Determining the biaxial strain in the (001) plane needed for a given minimum direct gap of Al3AsP2 (C222)

Our question concerns Al3AsP2 (C222): for which biaxial strain in the (001) plane is its minimum direct gap equal to 2.01 eV, within a tolerance of 0.01 eV? We answer it by calculation, using GPAW with HSE06@PBE. The crystal structures used here had previously been relaxed with PBEsol. The calculations can be carried out only at the following settings: 0, +0.8, +1.6 and +2.4 %.

At 0 %, the calculated value is 2.17 eV. Since the first run sat at the edge of the available settings and its value was too high, the remaining settings all lie on one side. Of these, +0.8 % is tried next and gives 2.10 eV. A straight line through the last two results reaches the target at about +1.83 %. The nearest available setting is +1.6 %, which gives 2.01 eV. With this result the target is met within the tolerance. In total the search required three runs.